## Setting the maximum zone-centre vibration frequency of InAs (zinc blende) through the choice of share of In replaced by Al

Calculations with PBEsol in Quantum ESPRESSO 7.5 determine at which share of In replaced by Al the maximum zone-centre vibration frequency of InAs (zinc blende) reaches 386 cm⁻¹ within 9 cm⁻¹. Runs exist for 0, 25, 50, 75 and 100 % and for no other setting.

We start at 50 %, which gives 346 cm⁻¹. This falls short of the target, and a single point does not show which way to move. A run at 25 % gives 327 cm⁻¹. The last step went the wrong way, so the next run is at 75 %, on the other side. It gives 361 cm⁻¹. The result moved toward the target without reaching it, so we continue to 100 %, which gives 383 cm⁻¹. The result matches the target of 386 cm⁻¹ within tolerance, and no further runs are needed.